# Finding the pressure that gives ZrTi2N3 (P-3m1) a target density

We want to find the pressure at which ZrTi2N3 (P-3m1) has a density of 6.17 g/cm³, to within 0.01 g/cm³, using PET-OMat-S in UPET. Runs are only possible at the following settings: 0, 2.5, 5 and 7.5 GPa.

The search begins at 0 GPa, where the value is 6.06 g/cm³. Our current value is too low. Physics points the way here: pressure raises the density. Following that, we moved to 2.5 GPa and obtained 6.11 g/cm³. Fitting a straight line through the two most recent results gives about 5.5 GPa, and the nearest setting, 5 GPa, yields 6.17 g/cm³. That is close enough to the target of 6.17 g/cm³, and no further runs are needed.